The band gap of Al2Ga3N5 (R3m) is to reach 2.314 eV within 0.007 eV. The biaxial strain in the (0001) plane needed is found by calculations with PBEsol in VASP. Calculations can be run at -0.75, 0, +0.75 and +1.5 % and at no other settings.

The first run, at +0.75 %, gives 2.261 eV.

The value is too low, and the direction is not yet known. A second run at 0 % gives 2.310 eV.

The search is complete after two runs, as this result lies within tolerance.